The aim is the strain along [1-100] under uniaxial stress giving Mn3Ir (P6_3/mmc) a volume per atom of 11.599 Å³, within 0.006 Å³, found by PBE calculations in the unnamed plane-wave code. The runs are restricted to -2.25, -1.5, -0.75 and 0 %.

Initially, at 0 %, the value is 11.678 Å³. With the current value too high, the search moves to −1.5 %, because stretching a crystal usually gives it more volume. This setting gives 11.599 Å³. This meets the target within the tolerance and concludes the search.